# Adjustment of biaxial strain in the (001) plane toward a set density for KLaRu2O6 (Amm2)

At which biaxial strain in the (001) plane does the density of KLaRu2O6 (Amm2) come to 6.59 g/cm³, within 0.01 g/cm³? This was answered with PBEsol calculations in the unnamed plane-wave code. Runs were possible only at 0, +1.2, +2.4 and +3.6 %.

The search started at +1.2 %, which gave 6.51 g/cm³. The last value came out too low. As stretching a crystal usually lowers its density, the appropriate side was clear, and 0 % produced 6.59 g/cm³. The tolerance was met at this point, and the search for 6.59 g/cm³ was complete.